# Searching sheets that contain bismuth for a chosen ionisation energy

The target is an ionisation energy of 6.42 eV, within 0.05 eV, and the candidates are 9 sheets that contain bismuth. Calculations with rev-vdW-DF2 in VASP are run for one of them at a time.

Before choosing, we list the band gap of each candidate, which earlier calculations have already provided.

| candidate | form | band gap (eV) |
|---|---|---|
| GeBi2Te4 | parallel, Te over Bi | 0.732 |
| NbSn2BiO6 | single layer | 2.797 |
| BiSb3Te3Se3 | 2 layers | 0.288 |
| Bi2S2O | 2 layers | 0.704 |
| BiSb3Te6 | single layer | 0.764 |
| Sn2BiSb3Te8 | single layer | 0.657 |
| BiSbTeSe2 | single layer | 0.859 |
| SrBiS2F | single layer | 0.880 |
| BiBrO | single layer | 2.426 |

For sheets that contain bismuth, earlier results suggest that where the band gap is larger, the ionisation energy is mostly higher as well. That points us toward the next candidate. First we calculate Bi2S2O and obtain 5.29 eV. Since the value is too low, we pick a candidate with a larger band gap. That is BiBrO, at 2.426 eV, which yields 7.46 eV. Too high. The next candidate, SrBiS2F, has a smaller band gap of 0.880 eV and gives 5.39 eV. The search closes here without finding the crystal. From what we have computed, and from the rule that steered us, its band gap ought to lie between 0.880 eV and 2.426 eV. There is, however, no remaining candidate in that range. Of everything tried, SrBiS2F came closest, with 5.39 eV.